We want the pressure that brings the mean nearest-neighbour distance of AlBSbN (P3m1) to 1.9722 Å. A deviation of up to 0.0010 Å is accepted. The runs use r2SCAN+rVV10, in VASP. We can only run the calculations at 0, 2, 4 and 6 GPa.

Run one, at 0 GPa, returns 1.9857 Å. The result so far is too high. Physics gives a guide here: pressure usually brings the atoms closer together. Following it, we choose 4 GPa and obtain 1.9719 Å. The target is met, so the search finishes. Between the runs, interpolation gives about 3.91 GPa for exactly 1.9722 Å.